# Which of the crystals of space group Fd-3m has the maximum zone-centre phonon frequency without LO shift we need

This search covers 10 crystals of space group Fd-3m and looks for a maximum zone-centre phonon frequency without LO shift of 363.5 cm⁻¹ within 20.0 cm⁻¹, using PBE as implemented in GPAW for one candidate after another.

Before starting, it helps to have the volume per atom of each candidate at hand. These values come from earlier calculations:

\begin{tabular}{lr}
\hline
candidate & volume per atom (Å³) \\
\hline
Ta2Zn2O7 & 12.38 \\
Sr2Ta2O7 & 14.07 \\
SnS2 & 24.33 \\
LiCd & 18.95 \\
Ba2Ta2O7 & 15.13 \\
TiS2 & 19.73 \\
LiGa & 15.56 \\
LiAl & 16.12 \\
LiIn & 20.30 \\
LiZn & 14.70 \\
\hline
\end{tabular}

To pick candidates we lean on earlier results for crystals of space group Fd-3m: those with a larger volume per atom mostly have a lower maximum zone-centre phonon frequency without LO shift. The first candidate is LiZn. Its maximum zone-centre phonon frequency without LO shift comes out as 394.0 cm⁻¹. The result is above the target. We move to a larger volume per atom and pick Ba2Ta2O7 (15.13 Å³), which gives 767.5 cm⁻¹. The value for Ba2Ta2O7 moved the wrong way, which shows that the volume per atom is not the whole story. We keep going. To bring the value down we choose a larger volume per atom: LiIn has 20.30 Å³ and gives 265.7 cm⁻¹. Fitting a straight line to the last two results gives an estimated volume per atom of 19.29 Å³. LiCd, at 18.95 Å³, is the best match left. It yields 315.4 cm⁻¹. Too low. The next candidate is LiAl, with a smaller volume per atom of 16.12 Å³, and it gives 360.6 cm⁻¹. This is within the tolerance, so the search ends with this crystal after five runs.